There are 11 candidates, all of them crystals that contain barium. We want one with an effective electron mass of 0.299 mₑ, accurate to 0.020 mₑ. The calculations use PBEsol, run in GPAW 26.7.0. The geometries used here come from an earlier relaxation with PBE. Before starting, we collect the minimum direct gap of each candidate. These results come from earlier calculations and appear in the table below.

```
candidate   structure  minimum direct gap (eV)
Ba2NaLiAs2      P-62m                    0.629
BaHfAl2O6      P4/mmm                    2.429
Ba2TeO           R-3m                    1.442
BaSrHf2O6        Imm2                    3.785
BaCaYPO6        F-43m                    4.255
BaSnO2            R3m                    2.319
BaCaYTaO6       F-43m                    3.301
BaSrTi2O6        P4mm                    2.366
Ba2TiPbO6        P4mm                    1.202
Ba2NaLiP2       P-62m                    0.742
BaZrAl2O6      P4/mmm                    2.044
```

We can use a trend found in earlier results for crystals that contain barium. In these crystals, the effective electron mass is mostly larger where the minimum direct gap is larger. That guides our choice.

1. Step 1: calculate BaSrTi2O6. The result is 0.613 mₑ.
2. The result exceeds the target. The next candidate should have a smaller minimum direct gap. We take Ba2NaLiP2, whose minimum direct gap is 0.742 eV, and obtain 0.304 mₑ.

The tolerance is met. We have found the crystal after two runs.